### Which of the crystals of space group I-4m2 that contain arsenic has the desired minimum direct gap?

The question is which of 8 crystals of space group I-4m2 that contain arsenic has a minimum direct gap of 1.454 eV, within 0.050 eV. The minimum direct gap was calculated for one candidate at a time, with SCAN in VASP. Below, the candidates are listed with their mean atomic mass, known in advance.

```
candidate,mean atomic mass (u)
AlIn2As3,80
Al2GaAsP2,43
Al3Sb2As,67
Al2InAsP2,51
Al2BAsP2,34
Al2InAs3,66
Al2GaAs3,58
In5As2P3,82
```

For crystals of space group I-4m2 that contain arsenic, previous results indicate that the mean atomic mass and the minimum direct gap tend to move in opposite directions: where the mean atomic mass is higher, the minimum direct gap is mostly smaller. This informs the order of candidates.

The first candidate is Al2GaAsP2, with a calculated minimum direct gap of 1.993 eV.

The value is too high. Moving to a higher mean atomic mass, the next candidate was Al2GaAs3, with 58 u, and it gave 1.622 eV.

A linear estimate from the last two results points to a mean atomic mass near 65 u. The closest remaining candidate is Al2InAs3, at 66 u, which gives 1.462 eV.

The result agrees with 1.454 eV, which identifies this crystal as the one sought.